The aim is to identify the pressure for which the maximum atomic spin moment of Mn3Co2Ni7 (Pmmm) equals 3.38 μB to within 0.01 μB. This is addressed by calculations with VASP 6.6.1 at the r2SCAN level. Structural relaxation was carried out with PBEsol before the calculations reported here. Only the settings 0, 4, 8 and 12 GPa could be sampled in the runs.

The first calculation, at 4 GPa, gives 3.45 μB. This value is too high. Since a single run does not show in which direction the setting must be changed, a second calculation is performed at 8 GPa, which gives 3.41 μB. The straight line through the two latest values crosses the target at roughly 11.0 GPa. Accordingly, 12 GPa is chosen as the nearest available setting, and 3.37 μB is obtained. The target value, 3.38 μB, is thus reached within the tolerance, and the search was stopped.

For reference, the full sequence of runs is provided in the table that follows.

```
pressure (GPa)  max. spin moment of an atom (μB)
4                                           3.45
8                                           3.41
12                                          3.37
```